The goal is a band gap of 1.669 eV for In2SbP (P3m1), within 0.070 eV. We vary the thickness of a film with (11-20) faces and calculate each setting with PBE in VASP. We can run the calculations only at 4.4, 8.9, 13.3 and 17.8 Å.

We begin with 8.9 Å, which gives 0.973 eV. Since the value is too low and one point gives no direction, we add a run at 4.4 Å, which yields 1.641 eV. This lies within the tolerance, so the search stops here after two runs.